We want a crystal with a volume per atom of 15.46 Å³, give or take 0.30 Å³, from a set of 17 crystals that contain iron. Each candidate gets its own PBEsol calculation in Quantum ESPRESSO 7.5. Already known for all candidates is the mean atomic mass, listed below.

| candidate | mean atomic mass (u) |
|---|---|
| Fe2CoNi3Pt2 (Pmm2) | 92.1 |
| LaFeAsO (P4/nmm) | 71.4 |
| Li3FeN2 (Ibam) | 17.4 |
| FeCoNi2 (Pmma) | 58.0 |
| Fe2TeSeS2 (Pm) | 63.7 |
| FeNiPt2 (Cmmm) | 126.2 |
| Li3Fe3PdO8 (R-3m) | 28.2 |
| AlFeF5 (Immm) | 25.4 |
| Ba3FeN3 (P6_3/m) | 72.8 |
| CaFeSi2O6 (C2/c) | 24.8 |
| FeNiB2 (Pmc2_1) | 34.0 |
| BaCaFeH6 (F-43m) | 26.6 |
| FeSn (P2_13) | 87.3 |
| Fe2Co2Ni (I4mm) | 57.6 |
| Fe2CoCu (Cmmm) | 58.5 |
| Ti2FeRe (P4/mmm) | 84.4 |
| Sc2FeSO3 (P-6m2) | 32.3 |

For crystals that contain iron, the mean atomic mass and the volume per atom have mostly risen together in earlier results. So we pick candidates with that in mind.

The search opens with FeNiB2, whose volume per atom is 7.66 Å³.

That is too low, so next is a crystal with a higher mean atomic mass. This is FeSn, at 87.3 u, and it gives 15.54 Å³.

That fits the target of 15.46 Å³. The crystal is found after two runs.